This search covers 11 crystals of two elements. The goal is a density of 4.222 g/cm³ within 0.400 g/cm³, and we calculate candidates one at a time using optB86b-vdW in VASP 6.6.1.

Below is the mean atomic mass for all candidates, known before the search starts.

```
candidate  structure  mean atomic mass (u)
WTe2        P6_3/mmc                146.35
LiIn           Fd-3m                 60.88
YAs        rock salt                 81.91
NiSi            Pmmn                 43.39
ZnFe       CsCl type                 60.61
TaN         wurtzite                 97.48
MgSn       rock salt                 71.51
SiO2          rutile                 20.03
BaSe3           Cmcm                 93.56
NbAu2         P6/mmm                162.28
CoW2            Fmmm                142.20
```

In earlier results for crystals of two elements, the ones whose mean atomic mass is higher mostly have a density that is higher, so the mean atomic mass is a useful guide here.

Our first calculation is for YAs and gives 5.604 g/cm³. The result is too high, so the next mean atomic mass should be lower. LiIn has 60.88 u. It gives 5.036 g/cm³. From a straight line through the last two results, the target lies at a mean atomic mass of about 30.74 u. The best match left is SiO2, with 20.03 u, and it gives 4.186 g/cm³. This is the crystal we were looking for, so the search stops here.